Which of the crystals that contain tin has the minimum direct gap we want

Out of 13 crystals that contain tin, we look for one with a minimum direct gap of 1.2 eV, within 0.1 eV, and compute the minimum direct gap one candidate at a time with rVV10 in the unnamed plane-wave code. The mean atomic mass is known for each crystal, and we list it below:

```
candidate    structure  mean atomic mass (u)
SnPbBr4         P4/nmm                 107.6
Ca2TiSnO6         P4mm                  34.3
SnI2              R-3m                 124.2
ZnSn3O4           P4mm                  60.7
SnTe              Pnma                 123.2
ZnSnTe2          P-6m2                 109.8
GeSnO2            P4mm                  55.8
Hf3SnS8          P-3m1                  75.9
SnPbCl4         P4/nmm                  78.0
Pt2Sn2Se5S3         Pm                  93.2
BaSrZrSnO6       F-43m                  53.1
SnF4              C2/c                  38.9
ZrSn3S8          P-3m1                  58.7
```

If we look at earlier results for crystals that contain tin, a higher mean atomic mass mostly comes with a smaller minimum direct gap. We choose the next candidate with that in mind.

Our first calculation, for ZnSnTe2, gives a minimum direct gap of 0.6 eV. The result is below the target, so we go for a lower mean atomic mass. With SnPbCl4, at 78.0 u, we get 2.2 eV. Fitting a straight line to the last two results, we land at a mean atomic mass of roughly 97.9 u. Among those left, Pt2Sn2Se5S3 is closest with 93.2 u, and it gives 0.9 eV. Look at what the three runs give us. Together with the search rule, they say the crystal we want has a mean atomic mass between 78.0 u and 93.2 u, with 1.2 eV as the aim. No candidate we have not tried yet lands in that range, so the search stops here. The nearest value belongs to Pt2Sn2Se5S3, at 0.9 eV.